The question for ZnS (P6_3mc) is at which thickness of a film with (11-20) faces its band gap reaches 3.04 eV, within 0.03 eV. We answer it with RPBE calculations in SIESTA 5.4.2. Before these calculations, the structures were relaxed with a different method, PBE. The calculations can only be run at the following settings: 3.8, 5.8, 7.7 and 9.6 Å.

At 5.8 Å, the starting point, the result is 3.14 eV. The result is too high, but from one point we cannot yet see the direction. A second run at 9.6 Å gives 2.94 eV. The runs at 5.8 Å and 9.6 Å fall on either side of the target, so we try 7.7 Å between them. This yields 3.06 eV. This is within the tolerance of the target, so the search ends here.